For 13 crystals of space group Cm, the band gap is computed candidate by candidate with PBEsol in GPAW 26.7.0 until one reaches 2.005 eV within 0.100 eV. Crystal structures were relaxed beforehand with PBE.

The candidates and their known mean atomic mass:

| candidate | mean atomic mass (u) |
|---|---|
| Lu3GaO6 | 69.1 |
| TiSiN2O | 24.0 |
| Ti2NiMo3 | 73.7 |
| CsRbNa2H4O4 | 27.7 |
| K2Na3Ag3Se4 | 65.6 |
| MgMnS2 | 35.8 |
| Al3InO6 | 29.2 |
| Ba4Zn2Bi2AsP | 120.4 |
| CoPd2Pt | 116.7 |
| TaNbSe5 | 95.5 |
| Zr2TiPb3O9 | 66.4 |
| Al3Ga2Sb2As3 | 68.9 |
| Zn3Hg2Te3Se2 | 113.8 |

Earlier results for crystals of space group Cm show that a higher mean atomic mass mostly accompanies a smaller band gap. This trend guides the choice of candidates. The first calculation, for MgMnS2, yields 0.293 eV. The result is too low. Next is a crystal with a lower mean atomic mass: TiSiN2O, with 24.0 u. It gives 2.027 eV. The crystal therefore matches the target of 2.005 eV within tolerance, after two runs.